Using PBEsol in CP2K 2026.2, the work function is calculated for one candidate after another, in order to find which of 11 films with (110) faces reaches 4.540 eV within 0.050 eV.

The values of mean nearest-neighbour distance from earlier calculations are collected in the following table.

\begin{tabular}{lrrr}
\hline
candidate & crystal structure & film & mean nearest-neighbour distance (Å) \\
\hline
SrCd(110) & – & 11 Å, Sr at the surface & 3.37 \\
IrRuSi2(110) & – & 15 Å, Ru at the surface & 2.47 \\
TaNbRu2(110) & P4/mmm & 4.3 Å & 2.60 \\
PbS(110) & rock salt & 18.8 Å & 2.89 \\
TaVRu2(110) & P4/mmm & 10.3 Å & 2.56 \\
Ni2Ir7Ru5Si14(110) & – & 15 Å, Ni at the surface & 2.45 \\
In(110) & I4/mmm & 13.5 Å & 3.24 \\
V3Mn2(110) & – & 11 Å, Mn at the surface & 2.34 \\
B7As5N2(110) & – & 12 Å, N at the surface & 1.87 \\
Re2W5(110) & C2/m & 4.3 Å & 2.49 \\
Ga2CoRu(110) & P4/mmm & 6.2 Å & 2.47 \\
\hline
\end{tabular}

Among films with (110) faces, the work function has in earlier results mostly fallen as the mean nearest-neighbour distance rises, and the search is guided accordingly.

For IrRuSi2(110), the first candidate, the calculation gives 5.108 eV.

Since the value is too high, a candidate with a larger mean nearest-neighbour distance is chosen, namely PbS(110) (2.89 Å). The calculation gives 4.170 eV.

The last two results suggest, by a linear estimate, a mean nearest-neighbour distance of about 2.72 Å. TaNbRu2(110) is closest among those left, at 2.60 Å. It yields 4.554 eV.

As this agrees with the target value of 4.540 eV within the tolerance, this crystal is the one sought.